Here I determine the pressure at which TaSiSnC (Pmm2) reaches a density of 8.9 g/cm³, within 0.1 g/cm³, by calculation with PBE in Quantum ESPRESSO 7.5. For the calculations, I am limited to 0, 2.5, 5, 7.5 and 10 GPa.

A first run at 0 GPa yields 8.3 g/cm³. So far the value is too low. From physics, pressure raises the density. I therefore continue with 2.5 GPa, and the result is 8.4 g/cm³. The last step went the right way but not far enough, so I go on to 7.5 GPa. It gives 8.7 g/cm³. A straight line through the last two runs reaches the target at about 10.8 GPa. The nearest available setting is 10 GPa, which gives 8.9 g/cm³. I am now within the tolerance of the target and stop after four runs.